## Adjusting the share of Cl replaced by Br to reach a set band gap in ZrHfCl8 (P2)

To establish the share of Cl replaced by Br that gives ZrHfCl8 (P2) a band gap of 4.332 eV (tolerance 0.050 eV), a series of HSE06@PBE calculations was performed with GPAW. The structures were not relaxed in this step but had already been optimised with PBE+D3(BJ). Runs are available at 0, 25, 50, 87.5 and 100 % and at no other settings.

At 87.5 %, the initial run gave a value of 4.217 eV. With the value too low and only one run available, the direction was uncertain, so a second calculation was carried out at 50 %. It gave 4.366 eV. The result is within the tolerance, and no further runs were needed. In total the search took two runs.